# Search over biaxial strain in the (010) plane for a prescribed density of AlAgPt2Mo12 (P2/m)

This search determines the biaxial strain in the (010) plane that brings the density of AlAgPt2Mo12 (P2/m) to 11.226 g/cm³, within 0.020 g/cm³. Calculations use PBE and are performed in VASP 6.6.1. Runs are available only at the following settings: -3, -2, -1 and 0 %.

At 0 %, the calculated value is 11.069 g/cm³.

The current result is too low. It is known that stretching a crystal usually lowers its density. Accordingly, -1 % is chosen next. Result: 11.222 g/cm³. This value lies within the tolerance around the target of 11.226 g/cm³, so the search stops here.